# Screening crystals that contain lanthanum for a target Debye temperature

Which of 12 crystals that contain lanthanum has a Debye temperature of 214 K, to within 8 K? To answer this, candidates are calculated one after another with PBE in Quantum ESPRESSO. For each candidate, the volume per atom is available from earlier calculations. The values are as follows.

| candidate | structure | volume per atom (Å³) |
|---|---|---|
| LaBi | rock salt | 36.9 |
| LaOF | half-Heusler | 16.0 |
| LaPb3 | Cu3Au type | 30.9 |
| La4P3S | Pm-3m | 27.1 |
| LaS | rock salt | 25.5 |
| NaLaO2 | I4_1/amd | 16.7 |
| LaGaO3 | cubic perovskite | 12.0 |
| LaLuSO2 | P3m1 | 21.7 |
| LaSn3 | Cu3Au type | 27.9 |
| LaClO | P4/nmm | 19.8 |
| La4PS3 | Pm-3m | 26.0 |
| LaIn3 | Cu3Au type | 27.6 |

In earlier results for crystals that contain lanthanum, the crystals with a larger volume per atom mostly have a lower Debye temperature. The search makes use of this.

La4PS3 is calculated first. Its Debye temperature is 315 K.

This is too high, so a crystal with a larger volume per atom is taken next. The choice is LaPb3, with a volume per atom of 30.9 Å³, and it gives 152 K.

The last two results, joined by a straight line, point to a volume per atom of about 29.0 Å³. Calculation for the nearest remaining candidate, LaSn3 with 27.9 Å³, returns 211 K.

The target is met by LaSn3, whose calculated value is 211 K.